A screen of films with (100) faces for a chosen ionisation energy

Which of 10 films with (100) faces has an ionisation energy of 5.616 eV, within 0.100 eV? The ionisation energy is calculated for one candidate at a time with r2SCAN in GPAW. Relaxation of the crystal structures had been carried out earlier, with PBE. Earlier calculations provide the band gap for every candidate. These values are collected below.

| candidate | crystal structure | film | band gap (eV) |
|---|---|---|---|
| Ga3BiAs2(100) | I-4m2 | 8.5 Å | 0.50 |
| Al2GaAs3(100) | Imm2 | 10.2 Å | 1.14 |
| Ga2O3(100) | C2/m | 18.2 Å | 2.60 |
| Al4GaAs5(100) | Imm2 | 8.1 Å | 1.52 |
| RbAlF4(100) | P4/mbm | 10.4 Å | 6.90 |
| LiBeAs(100) | – | 9 Å, Li at the surface | 1.43 |
| AlGa2P2N(100) | Imm2 | 7.3 Å | 0.77 |
| SiO2(100) | – | 8 Å, O at the surface | 5.44 |
| AlGa4P5(100) | I-4 | 17.4 Å | 1.42 |
| Al5As2P3(100) | Imm2 | 4.0 Å | 2.51 |

For films with (100) faces, earlier results indicate that the ionisation energy is mostly higher when the band gap is larger. The search makes use of this. A first calculation for Al2GaAs3(100) yields 5.491 eV. With the result below the target, we continue with AlGa4P5(100), whose band gap is larger at 1.42 eV. It gives 4.900 eV. The calculation for AlGa4P5(100) does not follow the rule of thumb, since the result moves away from the target. Other factors besides the band gap matter, so we continue. With the result below the target, we continue with Al5As2P3(100), whose band gap is larger at 2.51 eV. It gives 6.145 eV. From the last two results, a linear estimate suggests a band gap of about 2.05 eV. We therefore calculate Al4GaAs5(100), whose band gap of 1.52 eV is the closest left, and obtain 5.585 eV. The search thus ends with this crystal, which meets the target within the tolerance.